A target band gap among crystals of three elements

The aim is a crystal with a band gap of 1.391 eV, within 0.100 eV, chosen from 13 crystals of three elements. Candidates are calculated one by one with LAK in VASP. For the structures I relied on a prior relaxation with PBEsol, a separate method from the one behind these numbers.

Each candidate comes with a known mean atomic mass, given in this table.

```
candidate         structure  mean atomic mass (u)
GeSnO4                P-6m2                 42.56
AlIn3P4               I-42m                 61.92
CuAg5Bi2                 Pm                127.61
PdPtTe4              P2_1/c                135.32
WPbO5                  Amm2                 67.29
La3InC                Pm-3m                108.71
HfNiGe2              Pmn2_1                 95.61
Mg5ZnO6                P31m                 23.57
ScAlO3     cubic perovskite                 23.99
MgCoF4                 Cmmm                 26.54
GaIn2P3                P3m1                 65.38
NiPt3Si4             Cmc2_1                 94.53
VW2N3                   P-6                 76.77
```

I rely on a pattern seen earlier for crystals of three elements: those with a higher mean atomic mass mostly show a smaller band gap.

The first candidate is PdPtTe4. It gives 0.000 eV.

Too low, then. I move to HfNiGe2, whose mean atomic mass is lower at 95.61 u, and get 0.000 eV.

The value falls short, so I look for a lower mean atomic mass and pick AlIn3P4, at 61.92 u. Its result is 2.303 eV.

A linear estimate from the last two runs gives a mean atomic mass of about 75.26 u. The closest candidate still available is VW2N3, at 76.77 u, and it comes out at 0.000 eV.

From a linear estimate based on the last two results, the target should lie near a mean atomic mass of 67.80 u. The closest remaining candidate is WPbO5 (67.29 u). It gives 0.911 eV.

A straight line through the last two results puts the target at a mean atomic mass of about 62.30 u. Of the crystals left, GaIn2P3 comes nearest, at 65.38 u, and it gives 1.447 eV.

This is close enough to the target of 1.391 eV, so I stop here with this crystal after six runs.